The question is at which pressure the band gap of Al5InN6 (P3m1) reaches 1.55 eV, within 0.01 eV. Calculations with LDA in GPAW answer it. The structures used here come from an earlier relaxation with PBEsol. Values can be obtained at 0, 5, 10, 15 and 20 GPa, but not in between.

The first setting is 0 GPa. It gives 1.49 eV. The opening run used the extreme setting at one end. Its result was too low. So the search moves inward to 5 GPa. This gives 1.52 eV.

A straight line through the last two runs reaches the target at about 10.0 GPa. The nearest setting available is 10 GPa. It gives 1.55 eV. The result is close enough to the target. The search took three runs.